Calculations with PBE+D3(BJ), done in GPAW 26.7.0, are used to find the pressure at which the lattice parameter a of Al2Ga6TeSe7 (P3m1) comes to 3.65 Å, within a tolerance of 0.01 Å. For reference, the available settings are 0, 2, 4 and 8 GPa, and no others.

We begin at 0 GPa, which gives 3.81 Å. The value so far is too high. Since pressure usually shortens the lattice parameters, the next run moves to 4 GPa, which gives 3.72 Å. A straight line through the last two runs reaches the target at about 7.1 GPa. The nearest available setting is 8 GPa, which gives 3.65 Å. With this, the target of 3.65 Å is reached within the tolerance, and no further runs are needed.